A target band gap for BP (zinc blende) and the biaxial strain in the (111) plane that yields it

This search concerns BP (zinc blende). We want its band gap to come to 1.045 eV, within 0.020 eV, by choosing the biaxial strain in the (111) plane. Each setting is calculated with r2SCAN in VASP. Settings in between cannot be run. The allowed settings are -3.6, -2.4, -1.2 and 0 %.

We start at 0 %. The result is 1.437 eV. The first run used the setting at one end of the range, and its result was too high. Only settings on one side of it are left. The next run uses −1.2 %. It gives 1.350 eV. We moved toward the target but did not reach it. We continue to −2.4 %. This gives 1.226 eV. A straight line through the last two runs reaches the target at about −4.2 %. The nearest available setting is −3.6 %. It gives 1.049 eV. The value lies within the tolerance. We stop after four runs.

The table below lists all runs described above, in the order in which they were made.

| strain (%) | band gap (eV) |
|---|---|
| 0 | 1.437 |
| −1.2 | 1.350 |
| −2.4 | 1.226 |
| −3.6 | 1.049 |